The task is to find, among 15 crystals of three elements, a crystal with a maximum zone-centre phonon frequency without LO shift of 1067 cm⁻¹, give or take 20 cm⁻¹. Calculations with PET-OMat-S, carried out in UPET, are made for one candidate after another. We already have the mean atomic mass for all candidates, and it is listed below.

```
candidate  structure  mean atomic mass (u)
Nb2Pd3Te8       Pbam                117.37
TiCr2Mo      Heusler                 61.95
AgInTe2        P-4m2                119.47
BaHfS3      P6_3/mmc                 82.40
Ta6AlGa         Pm-3                147.80
HfTaGe        I4/mmm                144.02
HfNb7N8         P2/m                 58.81
Al2AsP            Pm                 39.96
HfTaFe4       P6_3mc                 97.14
YScSb4          Amm2                103.48
B4PN3           Amm2                 14.53
MgIr3N         Pm-3m                122.99
YRu3Sn2       P6/mmm                104.92
VZn2Ge2         Imm2                 65.39
ZrSiS4          R-3m                 41.26
```

For crystals of three elements, earlier results suggest that the mean atomic mass and the maximum zone-centre phonon frequency without LO shift tend to move in opposite directions: a higher mean atomic mass mostly comes with a lower maximum zone-centre phonon frequency without LO shift. This guides the choice of candidates.

1. We start with AgInTe2, for which the calculation gives 162 cm⁻¹.
2. Because the last value is too low, the next candidate should have a lower mean atomic mass. Al2AsP, at 39.96 u, is chosen and yields 421 cm⁻¹.
3. That result is too low, so a crystal with a lower mean atomic mass comes next: B4PN3, whose mean atomic mass is 14.53 u. It gives 1067 cm⁻¹.

This is within the tolerance around the target of 1067 cm⁻¹, so the crystal sought has been found.